### Biaxial strain in the (001) plane required for a target isotopically pure lattice thermal conductivity at 300 K in Mg2SiO4 (spinel)

For Mg2SiO4 (spinel), the biaxial strain in the (001) plane giving an isotopically pure lattice thermal conductivity at 300 K of 38.2 W/(m K), within 0.7 W/(m K), was sought. The runs used PBEsol in VASP. Runs were available for -1.6, -0.8, 0, +0.8 and +1.6 %, and only for these.

The first run, at +1.6 %, gave 24.7 W/(m K).
With the first run at the end of the range and its value too low, only one direction was left to search. The run at 0 % followed and returned 32.6 W/(m K).
Taking a straight line through the previous two runs, the target lay at about -1.13 %. -0.8 % was the nearest setting available and gave 35.6 W/(m K).
A straight line through the last two runs reached the target at about -1.49 %. The nearest available setting was -1.6 %, which gave 38.2 W/(m K).
With 38.2 W/(m K) at -1.6 %, the target of 38.2 W/(m K) was met. In total, four runs were made.